Which of the crystals that contain oxygen has the volume per atom we are after?

Out of 8 crystals that contain oxygen, which one comes to a volume per atom of 15.47 Å³, within 0.20 Å³? We check the candidates one after another with SevenNet-l3i5 in SevenNet.

The table below gives the mean atomic mass, which is known for all candidates:

```
candidate           mean atomic mass (u)
KScSn2O6 (Amm2)                     41.7
Gd2O3 (P6/mmm)                      72.5
Cd2SiO4 (Pbam)                      45.3
ZrHfZn2O6 (P4/mmm)                  49.6
CuScO2 (P6_3/mmc)                   35.1
CoSnO3 (R32)                        45.1
CaHfAl2O6 (R32)                     36.9
SiGeSnPbO8 (P2)                     46.2
```

Among crystals that contain oxygen, a higher mean atomic mass has mostly gone together with a larger volume per atom in earlier results. That helps decide which candidate to try.

The first candidate is CoSnO3, with a volume per atom of 11.82 Å³. The result is below the target, so we turn to a crystal with a higher mean atomic mass, namely ZrHfZn2O6 (49.6 u), which gives 14.00 Å³. That is too low, so the next pick has a higher mean atomic mass: Gd2O3, at 72.5 u. It gives 19.66 Å³. So the search closes without a find. To reach the target of 15.47 Å³, the guiding rule and the numbers gathered so far call for a mean atomic mass between 49.6 u and 72.5 u. None of the candidates left to try sits there, and the nearest value we saw was 14.00 Å³, for ZrHfZn2O6.